Matching a required mean nearest-neighbour distance among crystals of three elements

The task is to find, among 11 crystals of three elements, one with a mean nearest-neighbour distance of 2.668 Å within 0.030 Å. Candidates are calculated one by one with optB88-vdW in Quantum ESPRESSO.

The mean atomic mass of each candidate is already known:

```
candidate         mean atomic mass (u)
Ge3PbO8 (Cmmm)                      46
RbIO3 (R3m)                         52
ScGaSb2 (P3m1)                      90
LiYTe2 (R3m)                        88
ZnNiCu2 (P4/mmm)                    63
LiInTe2 (R3m)                       94
RbClO3 (R3m)                        34
Li2GaPd (F-43m)                     48
GaAlSb2 (P3m1)                      85
RbBrO3 (R3m)                        43
Y3TlC (Pm-3m)                       97
```

Earlier results for crystals of three elements show that those with a higher mean atomic mass mostly have a larger mean nearest-neighbour distance. This guides the choice among the candidates. For the first candidate, ZnNiCu2, the mean nearest-neighbour distance comes out as 2.532 Å. To raise the result, a crystal with a higher mean atomic mass is taken: GaAlSb2 (85 u). Its result is 2.681 Å. This is the crystal that was looked for, and the search stops here.